Exercise: find the pressure for which the net spin moment per atom of MnNi6Pt (P4/mmm) equals 0.878 μB to within 0.007 μB. We use PBE, as implemented in Quantum ESPRESSO. The allowed settings are 0, 5, 10 and 20 GPa, and no others.

Start with a run at 20 GPa. This gives 0.809 μB. A first result below the target at the outermost setting leaves only one direction open. The search therefore turns to 5 GPa and finds 0.895 μB. A straight line through the last two runs reaches the target at about 8.0 GPa. The nearest available setting is 10 GPa. It gives 0.860 μB. Look at the neighbouring settings 5 GPa and 10 GPa. Their results bracket 0.878 μB. Both miss the tolerance. The best available choice is 5 GPa, at 0.895 μB. Interpolating linearly gives an estimate of about 7.4 GPa.